**Finding the biaxial strain in the (010) plane at which Mg2CdHgTe4 (Cm) reaches a set volume per atom**

Problem: at which biaxial strain in the (010) plane does the volume per atom of Mg2CdHgTe4 (Cm) reach 35.14 Å³, within 0.06 Å³? Calculations with PET-OMat-S in UPET 0.3.1 answer this. At settings other than -1, 0, +1 and +2 %, no runs are possible.

To begin, 0 % is tried, giving 35.52 Å³. Known from physics: stretching a crystal usually gives it more volume. With the current value too high, the search moves to -1 % and obtains 35.12 Å³. That result is close enough to the target of 35.14 Å³, and the search stops after two runs.